### Which of the single layers has the wanted effective hole mass

Among 11 single layers, one with an effective hole mass of 0.52 mₑ is wanted. Results within 0.04 mₑ count as a match. The effective hole mass comes from rVV10 calculations in the unnamed code, done for one candidate after another. The table below lists the minimum direct gap of each candidate. These values come from earlier calculations.

```
candidate   minimum direct gap (eV)
Pt2Sn3S10                      1.52
Sn2O3                          2.10
ScInTe3                        0.62
PtSn2Se3S3                     1.09
GeS                            1.84
Ag2WSe4                        1.28
MgMn2O8                        1.77
WMoTe4                         1.02
ScSbTe2Se                      1.06
WMoO6                          2.19
MoSe2                          1.40
```

Among single layers, a larger minimum direct gap mostly goes with a larger effective hole mass. This is known from earlier results. It helps us choose the next candidate.

First, WMoO6 is calculated. The result is 1.22 mₑ.

Since the value is too high, the search moves to a smaller minimum direct gap. The next candidate is Pt2Sn3S10, with 1.52 eV. It gives 0.61 mₑ.

From the last two results, a straight line points to a minimum direct gap near 1.42 eV. Among those left, MoSe2 has the closest value, 1.40 eV. The calculation gives 0.67 mₑ.

Against the rule of thumb, MoSe2 moved the result away from the target. This shows that the minimum direct gap is not all that counts. The search is not finished yet. Since the value is too high, the search moves to a smaller minimum direct gap. The next candidate is Ag2WSe4, with 1.28 eV. It gives 0.49 mₑ.

The result lies within the tolerance. This crystal is the answer, found after four runs.